The question was which of 10 crystals that contain gallium comes to a Debye temperature of 174 K, within 10 K. I calculated the Debye temperature one candidate at a time with SevenNet-0 in SevenNet 0.13.0.

Each candidate's mean nearest-neighbour distance was already available from earlier calculations, and the table below lists them.

```
candidate             mean nearest-neighbour distance (Å)
LiGaSeS (I2_12_12_1)                                2.388
CsGaCl3 (Fm-3m)                                     2.738
Ga2GeSe (I-42d)                                     2.492
GaAuTeSe (R3m)                                      2.543
AlGaIn2O6 (P-6m2)                                   1.985
AlGaTeSeS (Cc)                                      2.392
ScAlGaInS6 (R3)                                     2.456
AlGa3Cd2S8 (C2)                                     2.332
AlGa9In2N12 (Cm)                                    1.965
Ga2CuAgTe2Se2 (C2)                                  2.535
```

Since earlier results for crystals that contain gallium show that a larger mean nearest-neighbour distance mostly comes with a lower Debye temperature, I let this guide the choice. I started with AlGaIn2O6, whose Debye temperature came out at 502 K. To bring the value down, the next candidate needed a larger mean nearest-neighbour distance, so I took GaAuTeSe (2.543 Å), which gave 124 K. From a straight line through the last two results I estimated a mean nearest-neighbour distance of about 2.469 Å, and ScAlGaInS6, at 2.456 Å, was the closest one still untried. Its result was 322 K. On a straight line through the previous two points the target falls at a mean nearest-neighbour distance of about 2.521 Å. Taking the nearest candidate left, Ga2CuAgTe2Se2 (2.535 Å), gave 165 K. That matches 174 K, so this crystal is the one the search was after.